A chosen effective electron mass sought among crystals of space group Cm that contain oxygen

Among 11 crystals of space group Cm that contain oxygen, one with an effective electron mass of 0.24 mₑ, within 0.04 mₑ, was to be found. Candidates were calculated one at a time with PBE in Quantum ESPRESSO 7.5. Listed below is the band gap of each candidate, taken from earlier calculations.

<table>
<tr><th>candidate</th><th>band gap (eV)</th></tr>
<tr><td>MgCdSn2O6</td><td>1.259</td></tr>
<tr><td>Sc3Zn2GaO8</td><td>2.679</td></tr>
<tr><td>MgZn4O5</td><td>1.092</td></tr>
<tr><td>ZrSiN2O</td><td>2.783</td></tr>
<tr><td>TiSiN2O</td><td>2.067</td></tr>
<tr><td>Zn4B3SbO10</td><td>2.351</td></tr>
<tr><td>Y2ScAlO6</td><td>3.844</td></tr>
<tr><td>CsLiH4SO5</td><td>4.474</td></tr>
<tr><td>MgZn3Cd3O7</td><td>0.340</td></tr>
<tr><td>HfSiN2O</td><td>3.205</td></tr>
<tr><td>ZnCdSn2O6</td><td>0.887</td></tr>
</table>

For crystals of space group Cm that contain oxygen, a larger band gap has been found in earlier results to go mostly with a larger effective electron mass. The choice was guided by this. The search was started with MgZn3Cd3O7, which gave 0.09 mₑ. Too low a result was obtained, and the next candidate, ZnCdSn2O6, was picked for its larger band gap of 0.887 eV. Its result is 0.18 mₑ. A straight line through the last two results puts the target at a band gap of about 1.252 eV. Of the candidates left, MgCdSn2O6 comes nearest (1.259 eV), and it gave 0.23 mₑ. This agrees with the target of 0.24 mₑ within the tolerance, and the search was concluded with this crystal. In total, three runs were made.